Finding the biaxial strain in the (0001) plane at which GdAgGe (P-62m) reaches a target density

We want to know at which biaxial strain in the (0001) plane the density of GdAgGe (P-62m) comes to 8.597 g/cm³, allowing 0.010 g/cm³ either way. PET-OMat-S calculations in UPET will tell us. Keep in mind that runs exist for -0.8, 0, +0.8 and +1.6 % only.

At 0 %, the first calculation gives 8.665 g/cm³. At this point the result is too high, and stretching a crystal usually lowers its density. The search therefore continues with +0.8 %, which yields 8.598 g/cm³. The result is within the tolerance, and the search is finished after two runs.